# Films that contain tellurium selected by their band gap

Among 9 films that contain tellurium, we search for one whose band gap equals 3.40 eV to within 0.10 eV. Each candidate is calculated in turn with HSE06 in the unnamed plane-wave code. As a starting point, the following table gives the mean nearest-neighbour distance of each candidate, taken from earlier calculations.

```
candidate          crystal structure    film  mean nearest-neighbour distance (Å)
Mg2Cd3Te3Se2(010)                 Cm   6.7 Å                                2.636
Ag2SnTe2Se(010)               Cmc2_1  20.1 Å                                2.683
MgZnTe2(110)                   I-42d  15.5 Å                                2.670
Sc6TeO12(11-20)                  R-3   9.2 Å                                1.958
Ag2GeTeS2(010)                  Imm2  17.8 Å                                2.377
MgAg2GeTe4(100)                I-42m  12.7 Å                                2.639
TeO2(100)                   P4_12_12  12.1 Å                                1.855
Zn4BeTe2Se3(100)                Imm2   4.0 Å                                2.373
HgZnTe2(110)                   I-42d   8.9 Å                                2.662
```

For films that contain tellurium, earlier results indicate that the band gap is mostly smaller where the mean nearest-neighbour distance is larger. This relation helps in choosing which candidate to try.

For HgZnTe2(110), the first candidate, the calculated band gap is 1.85 eV. Since the value is too low, we move to a crystal with a smaller mean nearest-neighbour distance, namely Zn4BeTe2Se3(100) at 2.373 Å. Its result is 2.97 eV. This is too low, so a crystal with a smaller mean nearest-neighbour distance is chosen next: Sc6TeO12(11-20), with a mean nearest-neighbour distance of 1.958 Å. It gives 4.66 eV. Taken together, the results so far and the rule that guided the search place the wanted crystal at a mean nearest-neighbour distance between 1.958 Å and 2.373 Å. None of the untried candidates falls in that range, so the search ends here without a match. The closest result came from Zn4BeTe2Se3(100), with 2.97 eV.